Out of 10 crystals that contain sulfur, we want the one with a longitudinal speed of sound of 4.688 km/s, within 0.080 km/s. Candidates are calculated in turn with PET-MAD-S 1.6+D3(BJ), using UPET 0.3.1. Earlier calculations provide the volume per atom for every candidate, listed in the following table.

| candidate | volume per atom (Å³) |
|---|---|
| Bi2Sb2Te2Se3S (Cm) | 29.79 |
| Rb4B4Se5S7 (P1) | 23.91 |
| ZnHgS2 (P-4m2) | 22.26 |
| Al4Cu4Te3SeS4 (P1) | 21.49 |
| Hg6Te4SeS (C222) | 32.27 |
| Mg2Zn3SeS4 (R3m) | 21.10 |
| AlAuSeS (Cc) | 22.27 |
| InS (Pnnm) | 23.86 |
| Zn2Cd4TeS5 (C2) | 24.28 |
| Cd10TeSe8S (C222) | 28.56 |

Earlier results for crystals that contain sulfur show that those with a larger volume per atom mostly have a lower longitudinal speed of sound. We use this to choose the next candidate.

1. For InS, the first candidate, the longitudinal speed of sound is 3.522 km/s.
2. Below the target, so a smaller volume per atom is next: Mg2Zn3SeS4 with 21.10 Å³. Result: 5.341 km/s.
3. A linear estimate through the last two points suggests a volume per atom near 22.09 Å³. ZnHgS2, with 22.26 Å³, is the nearest candidate left, and it gives 3.896 km/s.
4. Fit a straight line to the last two results and the target falls at a volume per atom of roughly 21.62 Å³. We take Al4Cu4Te3SeS4, with 21.49 Å³, and get 4.880 km/s.

So here is where the search ends. Going by the results so far and the rule we searched with, the crystal we want should have a volume per atom between 21.49 Å³ and 22.26 Å³. None of the untried candidates falls in that window. The closest we got was Al4Cu4Te3SeS4, at 4.880 km/s.